The aim is to find the biaxial strain in the (001) plane at which Si3Ge5 (Cm) has a density of 4.23 g/cm³, within 0.01 g/cm³. The runs were made with r2SCAN in GPAW. Runs are possible at 0, +0.5, +1 and +1.5 %, and not at any setting in between.

At +1 %, the first run yields 4.20 g/cm³.

It is known that stretching a crystal usually lowers its density. As the value obtained so far is too low, the search moves to 0 %, and the result there is 4.26 g/cm³.

The last two results, joined by a straight line, reach the target at about +0.50 %. A run at +0.5 %, the nearest setting, gives 4.23 g/cm³.

This is close enough to the target to fall within the tolerance, and the search finishes with three runs.